We sought the biaxial strain in the (100) plane at which the volume per atom of BiSbTe2Se (C2/m) reaches 31.15 Å³ within 0.08 Å³, using PBE+D3(BJ) calculations in VASP 6.6.1. Calculations are available only at the following settings: -3, -1.5, 0, +1.5 and +3 %.

The first run, at 0 %, gives 30.73 Å³.

It is known that stretching a crystal usually gives it more volume. As the value so far was too low, the search moved to +1.5 %, where the result was 31.13 Å³. This agrees with the target of 31.15 Å³ within the tolerance, and the search ends after two runs.